I want to know at which biaxial strain in the (10-10) plane the minimum direct gap of ZnS (P6_3mc) comes to 2.578 eV, within 0.020 eV. To find out, I run r2SCAN calculations in VASP 6.6.1. The settings at which I am able to carry out runs are -2, -1, 0, +1 and +2 %.

A run at +2 % comes first, and it yields 2.502 eV. The first run sat at one end of the available settings and fell short. That leaves me settings on one side only. The next is 0 %, and it gives 2.744 eV.

If I draw a straight line through the last two results, it meets the target near +1.4 %. I run the closest available setting, +1 %, and obtain 2.622 eV. I have to stop here without a setting that works. The target, 2.578 eV, falls between the results for +1 % and +2 %, and these are adjacent settings. The nearer result belongs to +1 % (2.622 eV). Linear interpolation gives about +1.4 % for the target.